### Target shear modulus in crystals of 5 elements

We look for a shear modulus of 32.06 GPa, within 3.00 GPa, among 13 crystals of 5 elements. Each candidate gets its own MACE-MPA-0+D3(BJ) calculation in MACE 0.3.16.

The formation energy of every candidate has been calculated before. These values appear in the table.

| candidate | structure | formation energy (eV/atom) |
|---|---|---|
| LiTaNbAgO6 | R3 | −2.41 |
| Al3Ga2InAs5P | Cm | −0.36 |
| MgZn3Si2Ge2O12 | P1 | −2.24 |
| SiGe2PbN4O2 | P1 | −0.66 |
| BaSrZrTiO6 | I-4 | −3.40 |
| YScSiGeO7 | P1 | −3.11 |
| Ga2In2Te2SeS | Cm | −0.43 |
| HfZnCdGeO6 | R3 | −2.21 |
| ZnBe3Te2SeS | Cm | −0.53 |
| Zn2AlGaIn2O8 | R3m | −2.04 |
| LiInBiSb7Te14 | Pm | −0.22 |
| LuAl2CNO | R-3m | −1.77 |
| BaSr2Ti4PbO12 | P4/mmm | −3.15 |

Earlier results for crystals of 5 elements show that a higher formation energy mostly goes with a lower shear modulus. This guides the choice among these candidates.

For the first candidate, BaSr2Ti4PbO12, the shear modulus is 104.89 GPa. Since the result is too high, the next choice is ZnBe3Te2SeS, with a higher formation energy of −0.53 eV/atom. The calculation gives 36.01 GPa. By a linear estimate, the target corresponds to a formation energy of about −0.38 eV/atom. Among those left, Al3Ga2InAs5P (−0.36 eV/atom) is closest. The calculation gives 34.05 GPa. This crystal meets the target. No further candidates are needed.